## Locating a crystal with a given mean nearest-neighbour distance among crystals of three elements

We search 16 crystals of three elements for a mean nearest-neighbour distance of 3.2236 Å, with a tolerance of 0.0600 Å, calculating one candidate at a time with MACE-MPA-0 in MACE. The mean atomic mass needs no calculation, as it is known for all candidates. It is shown in the table below.

```
candidate          mean atomic mass (u)
Y2BiO2 (I4/mmm)                    83.8
Ta2MoSi6 (I4/mmm)                  69.6
Li2IBr (P4/mmm)                    55.2
LuMn6Sn6 (P6/mmm)                  93.6
Ni2RhTe4 (C2/m)                   104.4
TaNiSi2 (P4/mmm)                   74.0
BaSrSn (Imm2)                     114.6
MgSO (R3m)                         24.1
AlNi2Sb (P4mm)                     66.5
LiGaS2 (Pna2_1)                    35.2
Ni2SiO4 (spinel)                   29.9
CdSiAs2 (I-42d)                    72.6
MgCu2O3 (P3m1)                     33.2
SrMgTe2 (P4/mmm)                   91.8
LaTiO3 (R-3c)                      47.0
DyZrHf2 (Pmm2)                    152.7
```

Earlier results for crystals of three elements show that those with a higher mean atomic mass mostly have a larger mean nearest-neighbour distance, and we use this to guide the choice.

For Li2IBr, the first candidate, the calculated mean nearest-neighbour distance is 2.8796 Å. Since the value is too low, we try Y2BiO2, whose mean atomic mass is higher at 83.8 u. The result is 2.5051 Å. This result for Y2BiO2 goes against the rule of thumb, moving away from the target. The mean atomic mass is evidently not the only factor, so the search goes on. To bring the value up, we pick a crystal with a higher mean atomic mass: DyZrHf2, at 152.7 u. This gives 3.1759 Å. This is the crystal we were looking for, so the search stops here.